**Searching among crystals of three elements for a chosen shear modulus**

Among 9 crystals of three elements, the aim is one with a shear modulus of 56.6 GPa, give or take 4.0 GPa. The shear modulus is calculated with r2SCAN in the unnamed code for one candidate after another. The table below lists the volume per atom of each candidate, taken from earlier calculations.

| candidate | structure | volume per atom (Å³) |
|---|---|---|
| Ti3Co4Ag | R-3m | 12.829 |
| Al4Rh3Ru | Im-3m | 13.168 |
| Ti3GeO8 | C2/m | 10.139 |
| SrNbO3 | cubic perovskite | 13.167 |
| Sc4Al3Ru | Im-3m | 18.427 |
| Ti2Pb2O5 | P4/mmm | 13.895 |
| AlGaAu | half-Heusler | 18.277 |
| Ga3SbAs2 | I-4m2 | 24.705 |
| Sn9Pb3O16 | C222 | 17.630 |

Previous results offer a hint for crystals of three elements: where the volume per atom is larger, the shear modulus is mostly lower.

First up is SrNbO3, with a result of 89.9 GPa.

Too high, then. Next is Sn9Pb3O16, whose volume per atom of 17.630 Å³ is larger, and it yields 18.1 GPa.

Joining the last two results with a straight line points to a volume per atom of roughly 15.237 Å³. That makes Ti2Pb2O5, with 13.895 Å³, the next choice. It returns 54.1 GPa.

This crystal fits, and the search ends here.